### Search for a given transverse speed of sound in crystals of space group Pmm2 that contain phosphorus

Aim: among 9 crystals of space group Pmm2 that contain phosphorus, find one with a transverse speed of sound of 2.746 km/s, within 0.020 km/s. Candidates are calculated one by one with PET-OMat-S in UPET.

The mean atomic mass of each candidate is already known:

```
candidate,mean atomic mass (u)
Ga4SbAs2P,72.7
CaCdPCl,54.7
AlGaBiP,84.2
In6Sb5P,110.7
GaTlAsP,95.0
Al4SbAsP2,45.8
Ga6Sb5P,88.2
Al6Sb5P,66.8
In4SbAs2P,95.2
```

For crystals of space group Pmm2 that contain phosphorus, earlier results suggest that the transverse speed of sound is mostly lower where the mean atomic mass is higher, so the choice follows the mean atomic mass.

1. Starting with Al6Sb5P, the calculated transverse speed of sound is 2.775 km/s.
2. This is too high. The next candidate should have a higher mean atomic mass. Ga4SbAs2P, at 72.7 u, gives 2.734 km/s.

That matches the target of 2.746 km/s, so this is the crystal sought, found after two runs.